I searched for the strain along a shortest lattice vector under uniaxial stress at which the calculated film height of Bi2Te3 (single layer) equals 7.444 Å within 0.004 Å. All runs used PBEsol in VASP 6.6.1. Only a fixed set of settings could be run, namely 0, +1, +2 and +3 %.

The starting point was 0 %, where the value came out as 7.506 Å. Since the first result, taken at the outermost setting, was too high, only one direction was left to explore. The next run used +2 % and returned 7.446 Å. This falls within the tolerance, and the search was complete.